This search looked for a crystal among 13 crystals of four elements with a band gap of 1.96 eV, within 0.20 eV. The band gap was computed one candidate at a time, with HSEsol in VASP. For the geometry, structures that had previously been relaxed with PBEsol were used.

The following table lists the candidates with their mean atomic mass, which did not need to be calculated.

```
candidate,mean atomic mass (u)
SrHfSb2S2 (P4mm),95.6
Na4BN2Cl (P4/mmm),20.8
NaScSi2O6 (C2/c),22.0
Y6ScGaN8 (C2/m),47.5
ZrTi2Pb3O9 (Pmm2),63.5
AlGa3P3N (R3m),42.9
Sr2HfSnO6 (Fm-3m),56.8
GaInSbN (Pm),80.1
VPb2SbO6 (Amm2),68.3
Ga3SbPN (P3m1),62.7
Ca12Si3GeO4 (Pmm2),35.1
GaIn2Sb2N (P3m1),92.8
Ge4SnTe4Se (R3m),99.9
```

Among crystals of four elements, a higher mean atomic mass had mostly come with a smaller band gap in earlier results, so this trend was followed when picking candidates. For the first candidate, AlGa3P3N, the band gap was 0.76 eV. This was too low, so a crystal with a lower mean atomic mass was chosen next: Ca12Si3GeO4, whose mean atomic mass was 35.1 u. It gave 0.59 eV. For Ca12Si3GeO4, the result went the wrong way, against the rule of thumb. The mean atomic mass was therefore not the whole story, and the search continued. Because the result was too low, the search turned to a lower mean atomic mass. Na4BN2Cl, with a mean atomic mass of 20.8 u, gave 2.05 eV. This identified the crystal that had been sought, so no more candidates were checked.